# A screen of crystals that contain hafnium for a chosen mean nearest-neighbour distance

We search 12 crystals that contain hafnium for a mean nearest-neighbour distance of 2.224 Å, within 0.030 Å, and calculate the mean nearest-neighbour distance for one candidate at a time with optB88-vdW in CP2K.

Each candidate comes with a known mean atomic mass, listed in the table below.

| candidate | structure | mean atomic mass (u) |
|---|---|---|
| ZrHf3Ti2N6 | C2/m | 67 |
| ZrHf3O8 | Amm2 | 63 |
| Hf3CN2 | C2/m | 96 |
| Zr3HfN4 | Cmmm | 64 |
| HfSiC2 | P6_3mc | 58 |
| Hf3SeS5 | R3 | 86 |
| Hf4TeSe7 | Cm | 116 |
| Hf2Pd | I4/mmm | 154 |
| Hf2TiC3 | I4/mmm | 73 |
| ScHfV2W2 | Imm2 | 116 |
| ZrHfSe4 | P2/m | 98 |
| Hf2Sn2Se3S5 | Cm | 83 |

Earlier results for crystals that contain hafnium show that those with a higher mean atomic mass mostly have a larger mean nearest-neighbour distance. I use this to guide the choice.

We start with HfSiC2, whose mean nearest-neighbour distance comes out at 1.970 Å.

Because the result is too low, we move to a higher mean atomic mass and choose Hf2Sn2Se3S5 (83 u). Its result is 2.604 Å.

From a linear estimate based on the last two results, we expect the target near a mean atomic mass of 68 u. The nearest remaining candidate is ZrHf3Ti2N6, at 67 u, which yields 2.179 Å.

Drawing a straight line through the last two points, we find the target at a mean atomic mass of roughly 69 u. We choose Hf2TiC3, whose mean atomic mass of 73 u lies closest, and obtain 2.228 Å.

The search stops here, after four runs, because this crystal meets the target closely enough.